Which biaxial strain in the (001) plane gives CoSi2 (fluorite) a minimum optical phonon frequency of 281 cm⁻¹, within 2 cm⁻¹? This is found by calculation, with PET-OMat-S in UPET. Runs are possible only at -4.5, -3, -1.5 and 0 %.

Starting at 0 %, the value comes out at 319 cm⁻¹.

−3 % comes next and gives 281 cm⁻¹. The opening run, made at the end of the range, came out too high, which left only one direction to search.

This lies close enough to the target of 281 cm⁻¹, and the search stops after two runs.